Using PBEsol in SIESTA, we determine at which pressure the Fermi velocity of Pb (fcc) comes to 14.85 ×10⁵ m/s, within 0.06 ×10⁵ m/s. The runs were limited to 0, 1, 2 and 3 GPa, and any answer has to be chosen from among these settings.

We begin at 2 GPa, where the calculation gives 14.98 ×10⁵ m/s. Too high so far. A second point is needed to see the direction, and the run at 1 GPa gives 14.69 ×10⁵ m/s. For this case no setting is good enough. The target of 14.85 ×10⁵ m/s lies between the results for 1 GPa and 2 GPa, neighbours in the list of settings, and both miss it by more than the tolerance. 2 GPa comes closest, at 14.98 ×10⁵ m/s, and a straight line through the two results meets the target at about 1.6 GPa.